# Searching crystals of three elements for a given band gap

I look among 11 crystals of three elements for one with a band gap of 4.6 eV, within 0.2 eV. Each candidate is calculated separately with HSEsol in VASP. For the structures themselves I relied on a prior relaxation with LDA. Below is the mean atomic mass of all candidates, known before the search.

| candidate | mean atomic mass (u) |
|---|---|
| Hg2TeSe (P3m1) | 151.94 |
| SiGe2Sn (Cm) | 73.01 |
| LiNbO3 (R3c) | 29.57 |
| MgTiO3 (P4mm) | 24.03 |
| YScO3 (P3m1) | 36.37 |
| Zn3TeS2 (P3m1) | 64.64 |
| GaPO4 (P3_121) | 27.45 |
| TaNO (P2_1/c) | 70.32 |
| W2MoSi6 (C222) | 70.24 |
| BaZrO3 (cubic perovskite) | 55.31 |
| Zr3TiS8 (Pmm2) | 48.17 |

To pick candidates, I rely on what earlier results show for crystals of three elements: those with a higher mean atomic mass mostly have a smaller band gap. Starting with Zn3TeS2, I find 1.3 eV. Too low. The next candidate should have a lower mean atomic mass, so I pick MgTiO3 (24.03 u), which gives 4.6 eV. It matches the target of 4.6 eV within the tolerance, so this is the crystal I was looking for.